Let us find the share of Ge replaced by C at which Si3Ge4Sn (Cm) reaches a lattice parameter b of 3.016 Å, to within 0.050 Å. We try settings one at a time, calculating each with UPET at the PET-MAD-S 1.6 level. Keep in mind that results can be obtained for 0, 25, 50, 75 and 100 % only, so those are the settings we can check.

We start at 25 %. The result is 3.775 Å.

The value is above the target, but a single run does not show the direction. A second run at 75 % gives 3.342 Å.

That step helped but fell short. Going on to 100 % gives 3.021 Å.

This is within the tolerance, so the search ends here.